Here it is shown how one of 11 crystals of three elements can be found with a band gap within 0.200 eV of 2.935 eV. Each calculation is made with PBE0@PBE in GPAW 26.7.0 and covers a single candidate. The structures were not relaxed in these calculations. They had already been relaxed with LDA. The table below gives the known mean atomic mass of all candidates.

| candidate | mean atomic mass (u) |
|---|---|
| HgPbS2 (R3m) | 118.0 |
| InHO2 (Pmn2_1) | 37.0 |
| AlGa2P3 (Imm2) | 43.2 |
| SrSeS (Cc) | 66.2 |
| Cs3TaO8 (I-42m) | 59.0 |
| Ga3AlAs4 (Pm) | 67.0 |
| LaTaO4 (P-4m2) | 64.0 |
| Li8SnO6 (P6_3cm) | 18.0 |
| Al2InAs3 (I-4m2) | 65.6 |
| Si3SnO8 (C2/m) | 27.6 |
| Al2CdTe4 (I-4) | 96.7 |

Earlier results for crystals of three elements show that those with a higher mean atomic mass mostly have a smaller band gap. This is used to guide the choice of the next candidate.

The first candidate is Cs3TaO8, for which a band gap of 6.620 eV is obtained.

This result is too high, so a crystal with a higher mean atomic mass is chosen next: HgPbS2, whose mean atomic mass is 118.0 u. It gives 2.083 eV.

By a linear estimate through the last two points, a mean atomic mass of about 106.9 u would be needed. Of the candidates not yet calculated, Al2CdTe4 comes nearest, at 96.7 u, and its result is 3.041 eV.

With 3.041 eV, the result for Al2CdTe4 lies within the tolerance, so the search is finished.